**Finding a wanted work function among films that contain niobium**

Which of 12 films that contain niobium has a work function of 3.55 eV, within 0.07 eV? You calculate the work function for one candidate at a time with r2SCAN in VASP.

For each candidate we already know the mean nearest-neighbour distance from previous calculations, as the table shows.

<table>
<tr><th>candidate</th><th>crystal structure</th><th>film</th><th>mean nearest-neighbour distance (Å)</th></tr>
<tr><td>TaNbAs4(010)</td><td>Cm</td><td>5.1 Å</td><td>2.5456</td></tr>
<tr><td>NbAsP(100)</td><td>C2/m</td><td>15.8 Å</td><td>2.4586</td></tr>
<tr><td>TaNbN2(010)</td><td>Pmm2</td><td>7.3 Å</td><td>2.1421</td></tr>
<tr><td>Zr3HfNbN5(010)</td><td>Imm2</td><td>6.8 Å</td><td>2.1906</td></tr>
<tr><td>NbC(001)</td><td>rock salt</td><td>6.7 Å</td><td>2.1664</td></tr>
<tr><td>KLaNb2O6(100)</td><td>I-42m</td><td>8.5 Å</td><td>2.0790</td></tr>
<tr><td>Nb2MoSi6(001)</td><td>C222</td><td>6.5 Å</td><td>2.5536</td></tr>
<tr><td>NbWSi2Ge2(100)</td><td>C2/m</td><td>16.3 Å</td><td>2.6123</td></tr>
<tr><td>HfNbC2(110)</td><td>P4/mmm</td><td>9.1 Å</td><td>2.1974</td></tr>
<tr><td>TaNbRu2(110)</td><td>P4/mmm</td><td>6.4 Å</td><td>2.6552</td></tr>
<tr><td>HfNb2MoC4(010)</td><td>C2/m</td><td>7.9 Å</td><td>2.1151</td></tr>
<tr><td>NbW(010)</td><td>Cmmm</td><td>11.3 Å</td><td>2.7511</td></tr>
</table>

Among films that contain niobium, those with a larger mean nearest-neighbour distance mostly have a larger work function in earlier results, and this guides our choice.

First you compute KLaNb2O6(100) and get 2.79 eV. To raise the value, you take NbAsP(100), with a larger mean nearest-neighbour distance (2.4586 Å), and obtain 3.74 eV. Too high, so you choose Zr3HfNbN5(010), whose mean nearest-neighbour distance is smaller at 2.1906 Å. The calculation gives 2.23 eV. Too low, so you choose HfNbC2(110), whose mean nearest-neighbour distance is larger at 2.1974 Å. The calculation gives 3.48 eV. The value is close enough to 3.55 eV, so this crystal is the answer.